The task was to determine the strain along [110] under uniaxial stress that brings the volume per atom of NaGe5 (P-42_1m) to 20.180 Å³ within 0.030 Å³. I used LDA in VASP for this. Please keep in mind that the runs are restricted to -2, -1, 0, +1 and +2 %.

The calculation at 0 %, the first of the series, gave 20.059 Å³. It is known that stretching a crystal usually gives it more volume. As the value was too low, the next run used +2 %, and the result was 20.323 Å³. A linear estimate from the last two runs places the target at about +0.9 %. I ran the nearest available setting, +1 %, and obtained 20.191 Å³. As this is within the tolerance, no further runs were needed. The search took three runs in total.